Finding the strain along [100] under uniaxial stress at which BiO2 (C2/c) reaches a target density

Target: a density of 9.175 g/cm³ ± 0.007 g/cm³ for BiO2 (C2/c). Runs with HSE06 in the unnamed plane-wave code vary the strain along [100] under uniaxial stress until the target is met. Runs are possible only at -2.4, -1.6, -0.8 and 0 %.

A run at −2.4 % opens the search with 9.314 g/cm³. Because stretching a crystal usually lowers its density, a value that is too high calls for a step toward −0.8 %. That run yields 9.222 g/cm³. The linear estimate from the last two runs is about +0.02 %. We run at 0 %, the closest available setting, and get 9.173 g/cm³. With this result inside the tolerance, the search ends. It takes three runs in all.